The task is to find the biaxial strain in the (0001) plane that gives MoS2 (P6_3/mmc) an effective hole mass of 0.651 mₑ. The result may differ from the target by 0.007 mₑ. Each run uses PBE+D3(BJ) in GPAW 26.7.0. Calculations are available only at -1, 0, +1 and +2 %.

The search starts at 0 %. The result is 0.711 mₑ.

The result is above the target. A single run gives no direction. So a second run follows at −1 %, and it gives 0.762 mₑ.

A linear estimate from the last two runs puts the target near +1.2 %. The closest setting that can be used is +1 %. The run there gives 0.664 mₑ.

The direction was right, but the step was too short. We go further, to +2 %. This gives 0.629 mₑ.

Settings +1 % and +2 % sit next to each other in the range. Their results bracket the target of 0.651 mₑ. Yet both are outside the tolerance. We report +1 % as the closest, with 0.664 mₑ. A linear estimate between them gives about +1.4 %.